# The pressure needed for a chosen mean nearest-neighbour distance in Sn (bcc)

The question is at which pressure the mean nearest-neighbour distance of Sn (bcc) reaches 3.2456 Å, within 0.0060 Å. We answer it with r2SCAN calculations in GPAW. The settings we can actually compute are 0, 1.5, 3 and 4.5 GPa, and no others.

The first calculation is at 1.5 GPa, and it gives 3.2319 Å.
The current value is too low, and pressure usually brings the atoms closer together. So the next run uses 0 GPa. The result is 3.2611 Å.
The two neighbouring settings 0 GPa and 1.5 GPa give results on either side of 3.2456 Å, and both are outside the tolerance. 1.5 GPa is the nearer of the two, with 3.2319 Å. If we connect the two results with a straight line, it meets 3.2456 Å at about 0.8 GPa.